### Matching a target band gap among crystals that contain lanthanum

The aim is to find, among 8 crystals that contain lanthanum, one with a band gap of 3.39 eV, to within 0.10 eV. Candidates are calculated one after another with PBE, using CP2K. From previous calculations, the volumes per atom of the candidates are:

\begin{tabular}{lrr}
\hline
candidate & structure & volume per atom (Å³) \\
\hline
LaYZr2O7 & Imma & 14.0 \\
LaGa2 & P6/mmm & 24.3 \\
KLaZr2O6 & I-42m & 14.1 \\
LaV2InO8 & I-4m2 & 14.2 \\
La2Sb & I4/mmm & 33.6 \\
LaScO3 & P2/m & 14.5 \\
Cs2LaYZn2Te6 & C2/m & 39.3 \\
LaYPt4Ge4 & P4mm & 19.5 \\
\hline
\end{tabular}

Among crystals that contain lanthanum, a larger volume per atom has mostly gone with a smaller band gap in earlier results. The search uses this to pick candidates.

We start with La2Sb. Its band gap comes out as 0.00 eV. Below the target. Next is LaYZr2O7, with a volume per atom of 14.0 Å³, which is smaller. The calculation gives 3.45 eV. So this crystal meets the target 3.39 eV, and no further candidates need to be checked.